Search over the biaxial strain in the (0001) plane for a target Fermi velocity of VMoN2 (P-3m1)

Using WC in Quantum ESPRESSO, we searched for the biaxial strain in the (0001) plane at which the Fermi velocity of VMoN2 (P-3m1) came to 5.432 ×10⁵ m/s, within 0.040 ×10⁵ m/s. Because runs were possible at -3, -1.5, 0, +1.5 and +3 % only, the search was restricted to this set of settings.

The first run, at +3 %, gave 4.534 ×10⁵ m/s.

With the first result too low at the outermost setting, only one direction was left to search. I then ran +1.5 %, and it gave 4.768 ×10⁵ m/s.

A linear estimate from the last two runs put the target at about −2.8 %. The closest setting available was −3 %, and the run there gave 5.428 ×10⁵ m/s.

This met the target of 5.432 ×10⁵ m/s within the tolerance, so the search was complete.